The density across crystals that contain titanium and the search for a match

Among 12 crystals that contain titanium, we look for one with a density of 7.0 g/cm³, within 0.3 g/cm³, calculating the density with PBEsol in GPAW 26.7.0 for one candidate at a time.

Below, the candidates are listed together with their known mean atomic mass.

| candidate | structure | mean atomic mass (u) |
|---|---|---|
| Ti2CS | P6_3/mmc | 35.0 |
| TiTaGe | P-62m | 100.5 |
| HfTi2TaO8 | Cmmm | 48.6 |
| TiSi2N4 | R3m | 22.9 |
| BaCaTi2O6 | Pm | 36.9 |
| TiSi2C3 | P3m1 | 23.3 |
| TiTa3C4 | Pmmm | 79.8 |
| Ti2Al3IrRu4 | P4mm | 77.3 |
| TiVC2 | P4/mmm | 30.7 |
| TiTaAl6 | P-6m2 | 48.8 |
| Ti3AuC | Pm-3m | 70.5 |
| Sr2ZrTiO6 | Pmm2 | 41.0 |

We are guided by earlier results for crystals that contain titanium, in which a higher mean atomic mass mostly came with a higher density.

1. Calculating Ti2Al3IrRu4 first, we find a density of 9.4 g/cm³.
2. The result exceeds the target, which points to a lower mean atomic mass. We therefore take HfTi2TaO8 (48.6 u) and obtain 7.1 g/cm³.

This is close enough to 7.0 g/cm³ to satisfy the tolerance, and we take this crystal as the result.